**Search over pressure for a target lattice parameter c of TaWAs2Cl2 (P-6m2)**

This section determines the pressure for which TaWAs2Cl2 (P-6m2) has a lattice parameter c of 13.883 Å, with a tolerance of 0.040 Å. The calculations were done with the unnamed plane-wave code at the r2SCAN+D3(BJ) level. Only the settings 0, 2, 4, 6 and 8 GPa can be run.

The first run, at 0 GPa, gives 14.212 Å. The last value is too high. Because pressure usually shortens the lattice parameters, the search moves to 4 GPa. The result there is 13.680 Å.

A linear estimate from the last two points puts the target near 2.5 GPa. The run at 2 GPa, the closest available setting, gives 13.897 Å. This meets the target of 13.883 Å within the tolerance, and the search stops here.